### Finding the pressure at which Li2TiWO6 (R3) reaches a target lattice parameter a

For Li2TiWO6 (R3), we searched for the pressure yielding a lattice parameter a of 5.09 Å within 0.01 Å, with each run calculated at the PW91 level in SIESTA. Runs can be carried out only at 0, 3, 6 and 9 GPa, with no intermediate settings.

We began at 0 GPa, which yields 5.13 Å.
It is known that pressure usually shortens the lattice parameters. As the value reached so far is too high, the search moves to the side this points to, where 6 GPa gives 5.06 Å.
A straight line through the last two runs reaches the target at about 3.4 GPa. The nearest available setting is 3 GPa, which gives 5.09 Å.
The result lies close enough to 5.09 Å to fall within the tolerance, and no further runs are needed.